Search among 10 crystals of space group P3m1 for a maximum zone-centre phonon frequency without LO shift of 693.9 cm⁻¹, within 20.0 cm⁻¹. Each candidate is calculated separately with PET-OMAD-S, using UPET 0.3.1. For each candidate, the mean nearest-neighbour distance is already available from previous calculations:

| candidate | mean nearest-neighbour distance (Å) |
|---|---|
| TaWC | 2.14 |
| LuCuS2 | 2.36 |
| Zn3Hg3Se5S | 2.49 |
| Hf3Ta2 | 3.01 |
| ZnPb3Se4 | 2.70 |
| LaYO3 | 2.33 |
| HfTaVN3 | 2.14 |
| Hf2Si4Ge3C3 | 2.12 |
| VWSi2C4 | 1.91 |
| ZrTa4WC6 | 2.21 |

Earlier results for crystals of space group P3m1 show that those with a larger mean nearest-neighbour distance mostly have a lower maximum zone-centre phonon frequency without LO shift. This guides the choice of the next candidate.

Zn3Hg3Se5S is calculated first and gives 308.2 cm⁻¹. The value is below the target. The next candidate, VWSi2C4, has a smaller mean nearest-neighbour distance of 1.91 Å and yields 795.0 cm⁻¹. Linear estimate: mean nearest-neighbour distance about 2.03 Å. Nearest remaining candidate: Hf2Si4Ge3C3, 2.12 Å. Result: 709.2 cm⁻¹. The tolerance is met, and the search ends with this crystal.